### Adjusting the biaxial strain in the (001) plane to set the mean nearest-neighbour distance of SrCl2 (fluorite)

At which biaxial strain in the (001) plane does the mean nearest-neighbour distance of SrCl2 (fluorite) reach 2.962 Å, within 0.004 Å? Calculations with PET-MAD-S 1.6+D3(BJ) in UPET 0.3.1 answer this. We are restricted to the settings -4.5, -3, -1.5 and 0 %, since these are the only ones for which calculations can be run.

We begin at -3 % and obtain 2.969 Å.

The value so far is too high. Since stretching a crystal usually moves its atoms apart, the next setting lies on the side that corrects this, and it is -4.5 %. It gives 2.950 Å. Neither -4.5 % nor -3 % gives a result within the tolerance, although the target of 2.962 Å lies between them and they are neighbours among the available settings. Of the two, -3 % is closer, at 2.969 Å. Drawing a straight line between the two results, one reaches the target at about -3.6 %.